For NaInO (P4/mmm), I searched for the biaxial strain in the (001) plane that sets its Fermi velocity to 5.26 ×10⁵ m/s, within 0.01 ×10⁵ m/s, using PBE in Quantum ESPRESSO 7.5. The settings available to me were limited to -1.5, -0.75, 0, +0.75 and +1.5 %.

The first calculation, at 0 %, comes out at 5.33 ×10⁵ m/s. Too high, but a single run does not show which way the value moves. A second run at −0.75 % gives 5.39 ×10⁵ m/s. By a straight line through the last two points, the target should lie around +0.88 %. At +0.75 %, the nearest setting, the result is 5.27 ×10⁵ m/s. That is close enough to the target of 5.26 ×10⁵ m/s, so the search ends after three runs.